This memo sets out a search for the pressure giving FeNi3 (Cu3Au type) a density of 9.299 g/cm³ within 0.010 g/cm³, using PBEsol calculations in GPAW. Calculations can only be run at the following settings: 0, 2.5, 5 and 7.5 GPa.

The first run, at 0 GPa, gives 9.023 g/cm³. Because pressure raises the density, a value that is too low points towards 5 GPa. That setting is run next and yields 9.214 g/cm³. Drawing a straight line through the two most recent results puts the target near 7.2 GPa. At 7.5 GPa, the closest available setting, the result is 9.304 g/cm³. This is within tolerance of the target, so the search ends after three runs.